The target is a volume per atom of 13.721 Å³ for InAlN2 (P3m1), with a tolerance of 0.030 Å³. The biaxial strain in the (11-20) plane is varied between runs, each calculated with PBE in CP2K. At settings other than -2, -1, 0, +1 and +2 %, no runs could be done.

The search begins at 0 %, where the result is 13.372 Å³. The current result is too low, and stretching a crystal usually gives it more volume. This fixes the side on which the next setting is chosen. At +1 % the calculation gives 13.547 Å³. A straight line through the last two runs reaches the target at about +2.0 %. The nearest available setting is +2 %, which gives 13.731 Å³. The result therefore agrees with the target of 13.721 Å³ within the tolerance, and no further run is needed.